The question was at which pressure the lattice parameter b of Ta3As5 (Pmmm) would be 4.32 Å, with a tolerance of 0.01 Å. It was answered by runs with PET-MAD-S 1.6 in UPET. The available settings were limited to 0, 4, 8 and 12 GPa, and no runs were made at other values.

The search began at 0 GPa, where the calculation gave 4.40 Å. The result up to this point was too high. Because pressure usually shortens the lattice parameters, the setting was changed to 4 GPa. This gave 4.37 Å.

A linear estimate from the last two runs gave about 10.7 GPa, and the calculation was therefore made at 12 GPa, the nearest setting, yielding 4.32 Å. The result lay within the tolerance around the target of 4.32 Å, so no further run was made.

The runs were entered in the following table in the order in which they were performed.

| pressure (GPa) | b (Å) |
|---|---|
| 0 | 4.40 |
| 4 | 4.37 |
| 12 | 4.32 |